Searching among crystals of space group C2/c for a given minimum direct gap

Which of 13 crystals of space group C2/c has a minimum direct gap of 5.6 eV, within 0.1 eV? The minimum direct gap is calculated with PBEsol in Quantum ESPRESSO, one candidate at a time. All structures had first been relaxed, using PBE. Known values of mean atomic mass for the candidates:

```
candidate  mean atomic mass (u)
TaNbAg2O6                  58.6
KFeTe2                     87.5
ZnGeO3                     37.2
Li2TaNbO6                  38.4
CsFeTe2                   111.0
Ca3Al2N4                   25.6
Ca3Sc2N4                   29.6
SiO2                       20.0
Mg3Al2N4                   20.3
GaAuO3                     62.9
Hg2As3I                   125.5
Ca3Ga2N4                   35.1
Ca3In2N4                   45.1
```

For crystals of space group C2/c, earlier results link a higher mean atomic mass to lower values of minimum direct gap in most cases, which guides the choice of candidate. First comes Mg3Al2N4, which gives 2.6 eV. That is too low, so a crystal with a lower mean atomic mass comes next: SiO2, with 20.0 u. It gives 5.6 eV. This is the crystal that was looked for, and the search ends.